The search here runs through 12 crystals that contain nitrogen, looking for a minimum direct gap of 4.3 eV within 0.2 eV. Each candidate is calculated in turn with PBEsol, using CP2K. Earlier calculations already give the mean nearest-neighbour distance of each candidate, as the table shows.

| candidate | structure | mean nearest-neighbour distance (Å) |
|---|---|---|
| Ca3BiN | Pm-3m | 2.648 |
| SrCN2 | R-3m | 1.585 |
| Al2B3N5 | R3m | 1.627 |
| Zr2SiN4 | Pm | 1.895 |
| Ba2NF | R-3m | 2.810 |
| YSc2InN4 | P2/m | 2.277 |
| Al5BN6 | P3m1 | 1.809 |
| Y2TaN3O | Immm | 2.053 |
| YScGaN3 | P3m1 | 2.245 |
| LiN3 | R-3m | 1.445 |
| YInN2 | P3m1 | 2.200 |
| Ge3N4 | Fd-3m | 1.951 |

Among crystals that contain nitrogen, a larger mean nearest-neighbour distance has mostly gone together with a smaller minimum direct gap in earlier results, and that pattern guides the search.

A calculation for Ba2NF opens the search and yields 1.0 eV. To bring the value up, a crystal with a smaller mean nearest-neighbour distance is chosen: Ge3N4, at 1.951 Å. It gives 1.8 eV. Since the value is below the target, LiN3 follows, its mean nearest-neighbour distance of 1.445 Å being smaller. It returns 4.1 eV. This crystal fits, and the search ends here.